## Finding the pressure at which CdSnSbI (Pmmn) reaches a target change in volume per atom

For CdSnSbI (Pmmn), a change in volume per atom of -4.14 % is wanted, within 0.20 %. The pressure that gives it is found from PBE+D3(BJ) calculations in the unnamed plane-wave code. The runs are limited to 0.5, 1, 1.5 and 2 GPa.

At 0.5 GPa, a first value of -1.59 % is obtained. Too high a value was returned by the first run. That run had been made at an extreme setting. For this reason the remaining candidates all lie on one side, and 1 GPa is taken next. The result is -2.97 %. A straight line through the last two runs reaches the target at about 1.42 GPa. The nearest available setting is 1.5 GPa. It gives -4.20 %. The tolerance is met, so no further runs are needed.